Which of 10 crystals of space group Pmmm that contain oxygen has a transverse speed of sound of 4.6 km/s, to within 0.1 km/s? Candidates are calculated one after another with r2SCAN in VASP. Earlier calculations provide the mean nearest-neighbour distance for every candidate, as given in the following table.

| candidate | mean nearest-neighbour distance (Å) |
|---|---|
| HfSiGeSnO8 | 1.9205 |
| SnSiO4 | 1.8738 |
| TiSi3O8 | 1.7854 |
| NiCuO2 | 1.8808 |
| SiGeSn2O8 | 1.9013 |
| Si3SnO8 | 1.8004 |
| SiGe2SnO8 | 1.8630 |
| Si3GeO8 | 1.7812 |
| GeSnO4 | 1.9474 |
| Hf2SiSnO8 | 1.9543 |

Previous results for crystals of space group Pmmm that contain oxygen suggest that the transverse speed of sound is mostly lower when the mean nearest-neighbour distance is larger, and the candidates are chosen accordingly.

1. For the first candidate, Si3SnO8, the calculation yields 5.7 km/s.
2. Too high, so SiGe2SnO8 is tried next, with a larger mean nearest-neighbour distance of 1.8630 Å. Its result is 4.9 km/s.
3. From the last two results, a linear estimate suggests a mean nearest-neighbour distance of about 1.8865 Å. The nearest candidate still available is NiCuO2, with a mean nearest-neighbour distance of 1.8808 Å. It returns 2.5 km/s.
4. The straight line defined by the last two results meets the target at a mean nearest-neighbour distance of approximately 1.8652 Å. The next calculation is therefore for SnSiO4, whose mean nearest-neighbour distance of 1.8738 Å is the closest available, and it gives 4.6 km/s.

The result is within the tolerance, and the search ends with this crystal.